At which pressure does HfWO5 (Pmn2_1) attain a lattice parameter a of 3.8574 Å, within 0.0050 Å? PBE calculations in VASP address this. Runs are available at 0, 4, 8 and 16 GPa and at no intermediate values.

Starting from 16 GPa, the result is 3.7654 Å. The value so far is too low. Since pressure usually shortens the lattice parameters, the next run uses 8 GPa and gives 3.8085 Å.

A straight line through the last two runs reaches the target near -1.1 GPa. The nearest available setting, 0 GPa, gives 3.8608 Å. This value is within the tolerance, and the search stops here after three runs.